# Finding the share of Ta replaced by Nb that gives Ta2O5 (Cm) a chosen volume per atom

At which share of Ta replaced by Nb does the volume per atom of Ta2O5 (Cm) reach 13.40 Å³, within 0.02 Å³? This section answers the question with MACE-MPA-0 calculations in MACE. Calculations are available at 0, 33.3, 66.7, 83.3 and 100 % and at no other settings.

The first run, at 83.3 %, gives 13.53 Å³.

This is too high, and a single run does not show which way to go. So a second run is made at 66.7 %. It gives 13.41 Å³. That is close enough to 13.40 Å³, and no further runs are needed.